### Steering the density of BiSe (P-3m1) with the biaxial strain in the (0001) plane

Which biaxial strain in the (0001) plane puts the density of BiSe (P-3m1) at 8.15 g/cm³, allowing 0.01 g/cm³ either way? Runs with PBE+D3(BJ) in VASP provide the answer. The calculations could be run only at 0, +0.5, +1 and +1.5 %.

A first run at 0 % returns 8.21 g/cm³. A known effect guides the next step: stretching a crystal usually lowers its density. The value so far is too high. So the search moves to +1 %. That run gives 8.15 g/cm³. That is within the tolerance, so the search ends here.